This entry determines, by PBEsol calculations in VASP, the share of S replaced by Se at which LiGaS2 (I-42d) attains a density of 3.644 g/cm³ within 0.060 g/cm³. Only the settings 0, 25, 50, 75 and 100 % are open to calculation.

I start at 0 % and obtain 2.967 g/cm³. I began at an extreme setting, and the value came out too low. That leaves the settings on a single side, and of these I take 50 % next. The result is 3.664 g/cm³. This is within the tolerance, so I stop here. By interpolating between the runs I estimate that exactly 3.644 g/cm³ is reached at about 48.6 %.